# Density of states near the Fermi level of WN (WC type) as a function of share of N replaced by P

This search varies the share of N replaced by P for WN (WC type). The target is a density of states near the Fermi level of 0.466 states/eV per atom, give or take 0.004 states/eV per atom. The calculations use rSCAN in VASP. These calculations start from structures already relaxed with r2SCAN. The settings available for runs are 0, 33.3, 66.7, 83.3 and 100 %, and no others.

At 0 %, the first run yields 0.523 states/eV per atom. The first run at an extreme setting gave a value that was too high. This leaves settings on one side only. We therefore try 33.3 %. The result is 0.480 states/eV per atom.

The value moved toward the target but did not reach it. A run further on, at 66.7 %, gives 0.469 states/eV per atom. This is within the tolerance of the target, 0.466 states/eV per atom. The search ends here, after three runs.